The goal is the strain along [010] under uniaxial stress that brings the minimum direct gap of LiZnSb (P6_3mc) to 0.48 eV, with a tolerance of 0.02 eV. The runs use LDA in GPAW 26.7.0. For this question, the workflow performs runs at -2.4, -1.2, 0, +1.2 and +2.4 % and at no intermediate setting.

Starting at 0 %, the calculation gives 0.43 eV. The first result falls short of the target, but one point does not fix the direction. A run at +1.2 % gives 0.35 eV.

From a linear estimate on the last two points, the target lies at about -0.7 %. The run at the nearest setting, -1.2 %, gives 0.51 eV. Between -1.2 % and 0 % there is no further setting, and the target of 0.48 eV sits between their results. Neither is within the tolerance. The search reports -1.2 % as the closest, at 0.51 eV, and estimates by a straight line that the target lies near -0.7 %.